### Tuning the lattice parameter a of WO3 (ReO3 type) by pressure

The question for WO3 (ReO3 type) is which pressure puts its lattice parameter a at 3.724 Å, allowing 0.004 Å either way. We find out with r2SCAN calculations in VASP. The settings available for the runs were 0, 5, 10 and 20 GPa, and no others.

We start at 0 GPa, which gives 3.808 Å.

The value so far is too high. Since pressure usually shortens the lattice parameters, the next setting should lie on the side that corrects this, so we try 5 GPa, which gives 3.784 Å.

The straight line through the last two points meets the target at roughly 17.5 GPa. At 20 GPa, the closest available setting, the result is 3.723 Å.

With this result inside the tolerance, we can stop the search.